Matching a target formation energy within a set of crystals that contain tellurium

Calculations with PBEsol, performed in VASP 6.6.1 for one candidate at a time, are used to find which of 15 crystals that contain tellurium has a formation energy of −0.616 eV/atom to within 0.030 eV/atom. The candidates are listed below together with their mean atomic mass, which is known beforehand.

| candidate | mean atomic mass (u) |
|---|---|
| GeBiSbTe4 (I-4m2) | 131 |
| Mg2Hg6Te6SeS (R3m) | 133 |
| LiTi2Te4 (spinel) | 88 |
| Ge5SnTe6 (Pm) | 104 |
| Mg3Te2S (C2/m) | 60 |
| LuInTe2 (I4/mcm) | 136 |
| Zn3Te2Se (C222) | 88 |
| ZnSnTe2 (Cm) | 110 |
| Hg5Te3S2 (I4/mmm) | 145 |
| CdHg2Te2S (Imm2) | 133 |
| CsRbTeSe4 (Cm) | 95 |
| PtGe3TeSe3 (P4/mmm) | 97 |
| Cd3TeSeS (Cc) | 96 |
| ScTlTe2 (P4/mmm) | 126 |
| ZnCd2Te2S (I-4m2) | 96 |

For crystals that contain tellurium, earlier results indicate that the formation energy is mostly higher where the mean atomic mass is higher. This trend is used to choose the next candidate.

1. Starting with Ge5SnTe6, one obtains a formation energy of −0.117 eV/atom.
2. As the result exceeds the target, the next candidate should have a lower mean atomic mass. Mg3Te2S, at 60 u, is chosen and yields −0.978 eV/atom.
3. As the result falls short of the target, the next candidate should have a higher mean atomic mass. LiTi2Te4, at 88 u, is chosen and yields −0.693 eV/atom.
4. This is too low, so a crystal with a higher mean atomic mass is taken next. The choice is CsRbTeSe4, with a mean atomic mass of 95 u, and it gives −0.631 eV/atom.

Accordingly, this is the crystal sought, and the search is concluded.